Among 11 crystals of four elements, we look for one with a mean nearest-neighbour distance of 2.09 Å, within 0.03 Å. Each candidate is calculated in turn, using r2SCAN in VASP.

The candidates and their known mean atomic masses are as follows.

| candidate | structure | mean atomic mass (u) |
|---|---|---|
| AlIn2RuO6 | R-3 | 45.4 |
| Zn2Si2GeO8 | C2/m | 29.8 |
| BaAl2SnO6 | I-42m | 40.6 |
| MgZn2CdO4 | P3m1 | 41.4 |
| Ni4WMo3Se16 | C2 | 82.1 |
| YCu3Bi2O6 | C2/m | 66.1 |
| AlGaAsN | Cm | 46.4 |
| Ba2ScNbO6 | Amm2 | 50.9 |
| Sc2GeTe2Se2 | R-3m | 82.2 |
| TaMoSi2Ge2 | Amm2 | 79.7 |
| Sr4Bi2PN | Amm2 | 101.7 |

Earlier results for crystals of four elements show that those with a higher mean atomic mass mostly have a larger mean nearest-neighbour distance. This guides the choice of the next candidate.

For the first candidate, TaMoSi2Ge2, the calculation gives 2.68 Å. The result lies above the target. We therefore move to AlIn2RuO6, with a lower mean atomic mass of 45.4 u, and obtain 1.96 Å. A straight line through the last two results puts the target at a mean atomic mass of about 51.6 u. Of the candidates left, Ba2ScNbO6 comes nearest (50.9 u), and it gives 2.14 Å. Fitting a straight line to the last two results gives a mean atomic mass of about 49.4 u for the target. The best match left is AlGaAsN, with 46.4 u, and it gives 2.07 Å. Since the result lies within the tolerance, this is the crystal sought and no further candidates need checking.